We search for the biaxial strain in the (001) plane that brings the minimum direct gap of ZnS (zinc blende) to 1.88 eV ± 0.01 eV, using PBE in CP2K. Only -1, 0, +1 and +2 % can be used as settings for the runs.

The first run, at +2 %, gives 1.80 eV. Too low a value from the first run, made at the outermost setting, leaves one side to search. Running +1 % next yields 1.88 eV. This is within the tolerance, so the search ends after two runs.